In this example we search 11 films with (001) faces that contain nitrogen for one with an ionisation energy of 3.574 eV, within 0.080 eV. Each candidate's ionisation energy is calculated in turn with PBEsol in the unnamed plane-wave code.

Earlier calculations provide the following values of the mean nearest-neighbour distance for the candidates.

\begin{tabular}{lrrr}
\hline
candidate & crystal structure & film & mean nearest-neighbour distance (Å) \\
\hline
Ca2PN3(001) & Cmce & 16.8 Å & 1.882 \\
SiGeN2O(001) & P2\_1 & 19.2 Å & 1.699 \\
GeN2(001) & Pa-3 & 4.7 Å & 1.605 \\
AlN(001) & rock salt & 16.2 Å & 2.016 \\
Sr2NF(001) & Fd-3m & 13.2 Å & 2.536 \\
YSc2N3(001) & Immm & 9.8 Å & 2.150 \\
Sr10Br2N5F3(001) & – & 13 Å, Br at the surface & 2.570 \\
Sr10N5Cl2F3(001) & – & 13 Å, Cl at the surface & 2.555 \\
ScN(001) & rock salt & 6.7 Å & 2.178 \\
BeInN(001) & Cmce & 7.5 Å & 1.828 \\
Ca2VN3(001) & C2/c & 5.7 Å & 1.945 \\
\hline
\end{tabular}

A helpful pattern from earlier results on films with (001) faces that contain nitrogen is that a larger mean nearest-neighbour distance usually comes with a lower ionisation energy. We follow it when choosing.

We begin with Ca2PN3(001), which gives an ionisation energy of 4.250 eV. That is too high, so we pick a crystal with a larger mean nearest-neighbour distance: YSc2N3(001), whose mean nearest-neighbour distance is 2.150 Å. It gives 3.635 eV. That is within the tolerance. YSc2N3(001) has the required value, 3.635 eV, found in two runs.